**Finding the biaxial strain in the (001) plane at which Ta3W2C5 (Immm) reaches a target volume per atom**

We sought the biaxial strain in the (001) plane at which the volume per atom of Ta3W2C5 (Immm) reaches 10.981 Å³, within 0.010 Å³, using PBE calculations in the unnamed code. Within this study, runs can be made at -1, -0.5, 0, +0.5 and +1 % and at no other setting.

The first run, at 0 %, gives 10.907 Å³. At this stage the result was too low. It is known that stretching a crystal usually gives it more volume, so +1 % was chosen next, giving 11.050 Å³. A straight line through the last two runs reaches the target at about +0.52 %. The nearest available setting, +0.5 %, gives 10.977 Å³. The result agrees with the target of 10.981 Å³ within the tolerance, so the search stopped here.